**Finding a target density among crystals that contain titanium**

To find a crystal with a density of 6.61 g/cm³, within 0.20 g/cm³, candidates from a set of 12 crystals that contain titanium are calculated one by one. The calculations use PET-OMat-S in UPET 0.3.1.

Each candidate's mean atomic mass was available from the start and is listed below.

| candidate | structure | mean atomic mass (u) |
|---|---|---|
| Ti6VSiC4 | P-6m2 | 34.5 |
| ZrHf2TiO8 | Pmm2 | 52.0 |
| Zr2HfTiN4 | Cm | 58.1 |
| Ti2Ni3PdSi2 | Pmm2 | 54.3 |
| Zr2Ti2VN5 | Imm2 | 39.9 |
| Ti7CN6 | R-3m | 30.8 |
| HfTiTaN3 | P3m1 | 74.9 |
| TiNb3Al4Ru8 | R-3m | 77.7 |
| Ti3GaN4 | Pm-3m | 33.7 |
| HfTi2VO8 | Cmm2 | 37.8 |
| BaSrTi2O6 | Cm | 41.7 |
| TiSi3O8 | C222 | 21.7 |

Among crystals that contain titanium, earlier results suggest that a higher mean atomic mass mostly goes with a higher density. The search uses this to choose the next candidate. The search starts with TiNb3Al4Ru8, whose density turns out to be 8.78 g/cm³. That is above the target. The next candidate therefore has a lower mean atomic mass: Zr2HfTiN4, at 58.1 u, which gives 8.42 g/cm³. Too high, so the next choice is BaSrTi2O6, whose mean atomic mass is lower (41.7 u). The result is 5.35 g/cm³. A linear estimate from the last two results places the target near a mean atomic mass of 48.4 u. The closest remaining candidate is ZrHf2TiO8, at 52.0 u. It gives 7.80 g/cm³. The search ends here without a match. Judging by the results so far and by the rule that guided the search, the wanted crystal should have a mean atomic mass between 41.7 u and 52.0 u, but none of the untried candidates lies in that range. The closest result was that of ZrHf2TiO8, at 7.80 g/cm³.